Selecting one of the crystals that contain gallium by its band gap

The question was which of 12 crystals that contain gallium had a band gap of 2.86 eV, within 0.08 eV. The band gap was calculated with HSE06+D3 in VASP 6.6.1, one candidate at a time.

Earlier calculations had already given the volume per atom for every candidate. These values are collected below.

| candidate | volume per atom (Å³) |
|---|---|
| Ga2Se5 (C2/m) | 25.9 |
| GaSe (R3m) | 25.0 |
| GaInS3 (Cmc2_1) | 22.5 |
| Ga4Se3S (Cm) | 24.4 |
| GaHgCl4 (P-1) | 29.4 |
| GaTe (R-3m) | 31.0 |
| AlGaTe5 (Cm) | 32.9 |
| Mg2Ga2Te2S3 (P-3m1) | 23.9 |
| MgGa2Se4 (R-3m) | 24.3 |
| Ga2Te5 (C2/m) | 32.5 |
| Ga7InTe3Se5 (P3m1) | 27.7 |
| GaSe (R-3m) | 25.2 |

The selection was guided by earlier results for crystals that contain gallium, in which the band gap was mostly smaller where the volume per atom was larger.

Starting with GaSe (R-3m), the calculation gave 1.76 eV.

The value lay below the target. The next candidate therefore had a smaller volume per atom: Mg2Ga2Te2S3, with 23.9 Å³, which gave 2.11 eV.

As the value was below the target, GaInS3 was calculated next, having a smaller volume per atom, 22.5 Å³. It gave 2.91 eV.

With this, the crystal in question had been found, and the search concluded.